## Crystals of space group Imma that contain oxygen screened for a prescribed lattice parameter a

From a set of 12 crystals of space group Imma that contain oxygen, a crystal with a lattice parameter a of 7.380 Å, allowing a deviation of 0.070 Å, is to be found. Each candidate is calculated individually in VASP at the PBE+U level. Known values of the mean atomic mass for the candidates are collected in the table below.

```json
[
  {"candidate": "LiMnCoO4", "mean atomic mass (u)": 26},
  {"candidate": "Na2CrNiO4", "mean atomic mass (u)": 28},
  {"candidate": "VTlW2O8", "mean atomic mass (u)": 63},
  {"candidate": "MnAgRhO4", "mean atomic mass (u)": 47},
  {"candidate": "Y2FeSbO7", "mean atomic mass (u)": 42},
  {"candidate": "MnGaNiO4", "mean atomic mass (u)": 35},
  {"candidate": "LiFe2AgO4", "mean atomic mass (u)": 36},
  {"candidate": "Sm2VSbO7", "mean atomic mass (u)": 53},
  {"candidate": "V2PdO4", "mean atomic mass (u)": 39},
  {"candidate": "LiCoPtO4", "mean atomic mass (u)": 46},
  {"candidate": "Mn3NiSi2O8", "mean atomic mass (u)": 29},
  {"candidate": "AlFeNiO4", "mean atomic mass (u)": 29}
]
```

The choice of candidates is guided by earlier results for crystals of space group Imma that contain oxygen, in which a higher mean atomic mass mostly goes with a larger lattice parameter a.

As the first candidate, Y2FeSbO7 is calculated, and its lattice parameter a comes out as 7.243 Å. The last result falls short of the target. A candidate with a higher mean atomic mass is therefore calculated: LiCoPtO4 (46 u), which yields 5.741 Å. The calculation of LiCoPtO4 does not follow the rule of thumb, as the result moved away from the target. Other factors besides the mean atomic mass are thus involved, and the search continues. A higher mean atomic mass is sought in the next candidate because the last result lies below the target. This leads to VTlW2O8, with 63 u, which gives 7.374 Å. With this result inside the tolerance, the crystal is identified as the one sought, after three runs.